Using PBE in PySCF 2.15.1, we look for the shear strain between [11-20] and [1-100] that brings the band gap of CsCdBr3 (P6_3/mmc) to 2.90 eV, allowing a tolerance of 0.01 eV. The crystal structures entering these calculations had been relaxed with PBEsol in a prior step. Calculations are available only at the following settings: 0, +1.8, +3.6 and +5.4 %.

The search opens with a run at 0 %, which gives 2.94 eV. Starting from an end setting, the search obtained a value above the target, so only settings on the opposite side remain under consideration. Of these, +1.8 % is taken next and gives 2.90 eV. That result is close enough to the target, so no further runs are needed. In total the search took two runs.